Screening crystals of two elements for a specified effective hole mass

Exercise: which of 13 crystals of two elements has an effective hole mass of 0.64 mₑ, within 0.07 mₑ? The effective hole mass is calculated with HSE06 in the unnamed plane-wave code, one candidate at a time. From earlier calculations, the candidates have the following values of band gap.

| candidate | band gap (eV) |
|---|---|
| ZnO (P6_3mc) | 2.40 |
| CdSe (wurtzite) | 1.53 |
| AlN (wurtzite) | 5.62 |
| BeTe (zinc blende) | 2.66 |
| SnO2 (rutile) | 2.93 |
| HfSe2 (P4_2/nmc) | 0.80 |
| CdS (zinc blende) | 2.10 |
| Cu2O (Pn-3m) | 1.96 |
| CaF2 (fluorite) | 9.35 |
| HfS2 (P4_2/nmc) | 1.48 |
| ZnTe (zinc blende) | 2.15 |
| HfO2 (Pca2_1) | 6.08 |
| PbTe (rock salt) | 1.18 |

For crystals of two elements, earlier results show that those with a larger band gap mostly have a larger effective hole mass, so the choice follows band gap.

Calculating HfS2 first yields an effective hole mass of 0.42 mₑ.

Too low, so the next pick has a larger band gap: ZnO, 2.40 eV, giving 0.67 mₑ.

This crystal meets the tolerance and ends the search.